We want the share of O replaced by H at which BaTiO3 (Amm2) has a lattice parameter a of 4.071 Å, to within 0.006 Å, and we find it with PBEsol calculations in Quantum ESPRESSO 7.5. Only 0, 5.56, 8.33 and 16.67 % are available as settings for the runs.

We start at 8.33 % and get 4.015 Å. It is too low so far, but one run alone cannot tell us which way to move. A second run at 5.56 % gives 4.000 Å. On a straight line through the last two points, the target sits at about 18.7 %. The closest setting available is 16.67 %, with a result of 4.069 Å. That is within the tolerance, so the search ends here after three runs.